# Target mean nearest-neighbour distance: a search through crystals of four elements

Of 11 crystals of four elements, one was sought with a mean nearest-neighbour distance of 2.065 Å, within 0.030 Å. The mean nearest-neighbour distance was calculated candidate by candidate, using PET-OMAD-S in UPET 0.3.1. Candidates, with their mean atomic mass already known:

```
candidate	structure	mean atomic mass (u)
Ta2Nb2CN3	Cmm2	75.2
Si2GeSn3N8	Cm	42.6
NaSr2CBr	P4mm	58.0
LiCuAu2Se2	P-6m2	103.7
V12CdHgGe2	Fm-3	66.8
ZrW2MoN4	P3m1	76.4
CaZnC2O6	R-3	22.5
TaAlCoRu	P4mm	92.0
In6SbAsP4	C222	84.1
Si2GeSn2C3	R3m	50.3
AlSbAsP	R3m	63.7
```

Among crystals of four elements, a higher mean atomic mass had mostly gone with a larger mean nearest-neighbour distance in earlier results. The search was steered by this.

First candidate: CaZnC2O6. Its mean nearest-neighbour distance came out as 1.478 Å.

Result too low. Moved to a higher mean atomic mass with NaSr2CBr (58.0 u): 2.710 Å.

The last two results, joined by a straight line, placed the target near a mean atomic mass of 39.4 u. The nearest candidate left, Si2GeSn3N8 at 42.6 u, was run next and gave 1.916 Å.

Linear estimate from the last two results: target at a mean atomic mass of about 45.5 u. Closest remaining candidate was Si2GeSn2C3 (50.3 u). Result: 2.051 Å.

The run on Si2GeSn2C3 gave 2.051 Å, which met the target of 2.065 Å. Search complete after four runs.